## The mean nearest-neighbour distance of SrLi2Ta2O7 (I4/mmm) as a function of biaxial strain in the (001) plane, with a search for a target value

For SrLi2Ta2O7 (I4/mmm), I want the biaxial strain in the (001) plane that puts the mean nearest-neighbour distance at 2.0678 Å, within 0.0010 Å. The runs use SevenNet-l3i5 in SevenNet 0.13.0. I could only run the calculations at -1.2, 0, +1.2 and +2.4 %.

The first run, at +1.2 %, gives 2.0603 Å.

The value so far is too low. Since stretching a crystal usually moves its atoms apart, I moved to +2.4 %, which gave 2.0674 Å. That is close enough to the target of 2.0678 Å, and the search ends here.